**Tuning the minimum direct gap of Ga3InO6 (R3) by strain along [0001] under uniaxial stress**

Target: minimum direct gap of Ga3InO6 (R3) equal to 1.91 eV, within 0.01 eV. The strain along [0001] under uniaxial stress needed is found from revPBE calculations in GPAW. The calculations used structures previously relaxed with PBE. Calculations can be carried out at -1.2, 0, +1.2 and +2.4 % and at no other settings.

At 0 %, 2.06 eV is obtained. Result too high. A second setting, -1.2 %, is tested to fix the direction. It gives 2.12 eV.

By a straight line through the two latest results, the target lies at about +3.0 %. The run at +2.4 %, nearest to it, gives 1.91 eV. The value is within the tolerance, and the search was stopped here, after three runs.